Screening films with (001) faces for a given electron affinity

Among 10 films with (001) faces, a crystal is sought whose electron affinity is 2.43 eV ± 0.10 eV. Candidates are calculated one by one with MS2 in VASP. The atomic positions and cell shapes come from an earlier relaxation with PBEsol.

For each candidate, the band gap is available from earlier calculations. The values are these:

<table>
<tr><th>candidate</th><th>crystal structure</th><th>film</th><th>band gap (eV)</th></tr>
<tr><td>MgZnO2(001)</td><td>–</td><td>11 Å, Zn at the surface</td><td>1.48</td></tr>
<tr><td>SiO2(001)</td><td>–</td><td>9 Å, O at the surface</td><td>3.99</td></tr>
<tr><td>Na2Li3F5(001)</td><td>–</td><td>10 Å, Na at the surface</td><td>5.94</td></tr>
<tr><td>SnF2(001)</td><td>P4_12_12</td><td>12.4 Å</td><td>3.47</td></tr>
<tr><td>MgTa2O6(001)</td><td>P4_2/mnm</td><td>18.4 Å</td><td>2.87</td></tr>
<tr><td>Bi2Se3(001)</td><td>Pnma</td><td>11.4 Å</td><td>1.25</td></tr>
<tr><td>ZnO(001)</td><td>rock salt</td><td>8.5 Å</td><td>0.85</td></tr>
<tr><td>WPbO4(001)</td><td>I4_1/a</td><td>11.9 Å</td><td>2.99</td></tr>
<tr><td>RbTcO4(001)</td><td>I4_1/a</td><td>13.1 Å</td><td>3.78</td></tr>
<tr><td>LiF(001)</td><td>–</td><td>10 Å, Li at the surface</td><td>7.25</td></tr>
</table>

In earlier results for films with (001) faces, the electron affinity mostly falls as the band gap rises: a larger band gap goes with a smaller electron affinity. The candidates are chosen accordingly.

The first run, on Na2Li3F5(001), yields 0.57 eV. Too low. Next: SnF2(001), with a smaller band gap (3.47 eV). Result: 2.38 eV. With this result the crystal matches the target of 2.43 eV within the tolerance, and the search stops.